The task is to find the biaxial strain in the (0001) plane at which Zr4HfN5 (R-3m) has an in-plane stress of 4.3 GPa, within 0.9 GPa. Each trial is a PBE calculation in VASP 6.6.1. We are restricted to the settings -2, -1, +1 and +2 %, since runs are possible at these and at no others.

The first run, at -2 %, gives -9.4 GPa.
It is known that more stretching needs more tensile stress. With the present result too low, that points us towards -1 %, and the calculation there gives -4.6 GPa.
Drawing a straight line through the two most recent results, we expect the target near +0.9 %. We therefore run at +1 %, the closest setting to hand, and obtain 4.2 GPa.
This is within the tolerance, so the search stops here.